This part of the work searches over pressure for Co2PCl (R3m) until its Fermi velocity matches 2.631 ×10⁵ m/s to within 0.010 ×10⁵ m/s, using rev-vdW-DF2 calculations in VASP. Runs are only possible at 0, 1, 2 and 4 GPa.

First up is the run at 0 GPa, which gives 2.410 ×10⁵ m/s. A value that is too low from the very end of the range narrows things down to one side. Our next run therefore used 1 GPa, and it returned 2.474 ×10⁵ m/s.

A straight line through the last two runs reaches the target at about 3.5 GPa. The nearest setting we can use is 4 GPa, which gives 2.637 ×10⁵ m/s. That is within the tolerance, so the search ends here after three runs.

The table below lists every run described above, in the order in which it was done.

| pressure (GPa) | mean Fermi velocity (×10⁵ m/s) |
|---|---|
| 0 | 2.410 |
| 1 | 2.474 |
| 4 | 2.637 |